For Bi2SeO2 (I4/mmm), we seek the shear strain between [001] and [100] that brings the mean nearest-neighbour distance to 2.4834 Å, allowing a deviation of 0.0010 Å. The values come from unnamed-code calculations with HSE06. Calculations are available at 0, +0.75, +1.5 and +2.25 % and at no other settings.

At 0 %, the starting point, the result is 2.5027 Å. Too high a value from the first run, made at the end of the available range, leaves only one direction open. The next run therefore uses +1.5 % and gives 2.4840 Å. Here the result agrees with the target of 2.4834 Å to within the tolerance, and the search closes after two runs.